### A search among crystals that contain arsenic for a crystal with a given effective electron mass

Which of 9 crystals that contain arsenic has an effective electron mass of 0.32 mₑ, within 0.01 mₑ? We calculate the effective electron mass one candidate at a time with PW91 in GPAW. The calculations start from structures that had already been relaxed with PBEsol. Values of the minimum direct gap from earlier calculations are available for all candidates and appear in the table that follows.

\begin{tabular}{lrr}
\hline
candidate & structure & minimum direct gap (eV) \\
\hline
Mg4ZnCdAs4 & Pm & 0.55 \\
Li2NbAsO6 & R3 & 3.08 \\
AlGaInAs3 & Imm2 & 0.50 \\
Al2GaInSbAs3 & Amm2 & 0.49 \\
Al2SbAs & C222 & 1.15 \\
AlGa2As2P & I-4m2 & 1.35 \\
Al2AsP & R3m & 2.24 \\
Al4Ga4As5P3 & Pm & 1.10 \\
Ga3AsP2 & P3m1 & 1.26 \\
\hline
\end{tabular}

For crystals that contain arsenic, earlier results indicate that the effective electron mass is mostly larger where the minimum direct gap is larger, and the search made use of this.

Starting with Mg4ZnCdAs4, the calculated effective electron mass is 0.06 mₑ. This is too low, so a crystal with a larger minimum direct gap comes next: Al2SbAs, whose minimum direct gap is 1.15 eV. It gives 0.20 mₑ. A linear estimate from the last two results places the target near a minimum direct gap of 1.66 eV, so we take AlGa2As2P, the closest remaining candidate at 1.35 eV, which yields 0.09 mₑ. The result for AlGa2As2P moved away from the target, against the rule of thumb, so the minimum direct gap is not all that counts. The search continues. Since the result lies below the target, we turn to a crystal with a larger minimum direct gap, namely Al2AsP (2.24 eV), which yields 0.32 mₑ. Its value matches the target of 0.32 mₑ within the tolerance, so this crystal is the one the search was looking for.